For GeSnSb4Te8 (single layer), the share of Te replaced by Se is changed until the mean nearest-neighbour distance is 2.9007 Å, within 0.0090 Å. All runs are done with PBE in CP2K 2026.2. Only the values 0, 25, 50, 75 and 100 % can be sampled in the calculations.

The first run, at 25 %, gives 2.9492 Å.

The value is too high. A second run, at 75 %, is needed to see which way to go. It gives 2.8822 Å.

From a straight line through the last two points, the target lies at about 61 %. The run at 50 % gives 2.9053 Å.

This result lies close enough to the target of 2.9007 Å. The search stops after three runs.